Calculations with MACE-MPA-0 in MACE, one candidate at a time, are used to find which of 12 crystals of four elements has a maximum zone-centre phonon frequency without LO shift of 866.31 cm⁻¹, allowing 20.00 cm⁻¹. What earlier calculations tell us about the volume per atom of the candidates is summarised in this table.

| candidate | volume per atom (Å³) |
|---|---|
| K2HfRuO6 (Fm-3m) | 13.1 |
| MgTiAl2O6 (P4/mmm) | 9.6 |
| GaCd2AgO4 (P2/m) | 13.0 |
| NiCu4AgSn2 (Amm2) | 15.0 |
| Hf2SiGeO8 (Cmmm) | 10.7 |
| SrCaPt3O8 (R3m) | 14.1 |
| Ba2ZrRuO6 (P4/mmm) | 14.5 |
| Ba3ZnP2O (P4/mmm) | 31.1 |
| In3AsPN (Cm) | 23.3 |
| Co3PdSi2Ge2 (Pm) | 13.2 |
| KHf2BiSe6 (P4/mmm) | 28.1 |
| TaNb3B3C (R3m) | 12.0 |

In earlier calculations on crystals of four elements, a larger volume per atom has mostly been accompanied by a lower maximum zone-centre phonon frequency without LO shift, which gives the search a sensible direction.

1. To start with, Ba2ZrRuO6 is calculated and gives 656.82 cm⁻¹.
2. That is too low, so the next candidate should have a smaller volume per atom: MgTiAl2O6, with 9.6 Å³. It gives 855.51 cm⁻¹.

The result sits close enough to the target to settle the matter, and the search ends with this crystal after two runs.